Search for a target substitution energy among indium-doped crystals

Which of 11 indium-doped crystals has a substitution energy of 6.988 eV, within 0.090 eV? To answer this, the substitution energy is computed for each candidate in turn, with PBEsol in VASP 6.6.1.

Earlier calculations give the following values of distance to the site's neighbours for the candidates.

```json
[
  {"candidate": "KCdSb", "crystal structure": "P4/nmm", "defect": "In-doped, cell of 24 atoms", "mean distance to neighbours (Å)": 2.96},
  {"candidate": "NiSi3P4", "crystal structure": "I-42m", "defect": "In-doped, cell of 32 atoms", "mean distance to neighbours (Å)": 2.47},
  {"candidate": "SnGeSiC", "crystal structure": "P6_3mc", "defect": "In-doped, cell of 32 atoms", "mean distance to neighbours (Å)": 2.53},
  {"candidate": "CdSe", "crystal structure": "zinc blende", "defect": "In-doped, cell of 32 atoms", "mean distance to neighbours (Å)": 2.70},
  {"candidate": "MgSc6CdC2", "crystal structure": "Fm-3m", "defect": "In-doped, cell of 40 atoms", "mean distance to neighbours (Å)": 3.16},
  {"candidate": "ScAlGa2O6", "crystal structure": "R3", "defect": "In-doped, cell of 40 atoms", "mean distance to neighbours (Å)": 2.14},
  {"candidate": "GaAlAs2", "crystal structure": "R3m", "defect": "In-doped, cell of 28 atoms", "mean distance to neighbours (Å)": 2.60},
  {"candidate": "Cs2PtBr6", "crystal structure": "Fm-3m", "defect": "In-doped, cell of 36 atoms", "mean distance to neighbours (Å)": 2.69},
  {"candidate": "BaSrTiSnO6", "crystal structure": "I-4", "defect": "In-doped, cell of 40 atoms", "mean distance to neighbours (Å)": 2.11},
  {"candidate": "Au5Sn", "crystal structure": "R32", "defect": "In-doped, cell of 24 atoms", "mean distance to neighbours (Å)": 2.92},
  {"candidate": "BaSi2", "crystal structure": "Pnma", "defect": "In-doped, cell of 24 atoms", "mean distance to neighbours (Å)": 2.80}
]
```

The choice was guided by a trend found in earlier results for indium-doped crystals: where the distance to the site's neighbours is larger, the substitution energy is mostly lower. In-doped ScAlGa2O6 is calculated first and gives 1.226 eV. This result is too low, so a crystal with a smaller distance to the site's neighbours is taken next: In-doped BaSrTiSnO6, with 2.11 Å. It gives 7.039 eV. Its value lies within the tolerance, and it is thus the crystal sought.